Among 11 crystals that contain antimony, one with an effective hole mass of 0.34 mₑ, within 0.04 mₑ, is sought. Candidates are calculated one at a time with LDA in CP2K 2026.2.

From earlier calculations, the band gap of every candidate is already known.

| candidate | band gap (eV) |
|---|---|
| ScSbSe3 (R3m) | 0.569 |
| AlSbO3 (P4mm) | 0.971 |
| Al4SbAs3 (P3m1) | 0.680 |
| B2SbP (P-4m2) | 0.635 |
| Al3Ga2InSb4P2 (C2) | 0.307 |
| Al4Bi2SbAs (P-42m) | 0.568 |
| AlBSbP (P3m1) | 0.708 |
| B4SbAs2P (P-42m) | 0.925 |
| SbI3 (R-3) | 1.894 |
| Sb4Se3S3 (Pmn2_1) | 0.809 |
| PbSb2O6 (P-31m) | 1.555 |

Among crystals that contain antimony, a larger band gap mostly goes with a larger effective hole mass, according to earlier results. The choice of candidate follows this.

1. The search starts with SbI3, which gives 1.63 mₑ.
2. That lies above the target. Choosing a smaller band gap leads to B2SbP, at 0.635 eV, which gives 0.25 mₑ.
3. A linear estimate puts the target near a band gap of 0.717 eV, so AlBSbP, the nearest remaining at 0.708 eV, comes next. The result is 0.29 mₑ.
4. Too low, so the search moves to a larger band gap. Sb4Se3S3, at 0.809 eV, gives 1.14 mₑ.

The results and the rule behind the search point to a band gap between 0.708 eV and 0.809 eV, and none of the untried candidates lies within that range. Of the crystals computed in four runs, AlBSbP came closest, at 0.29 mₑ.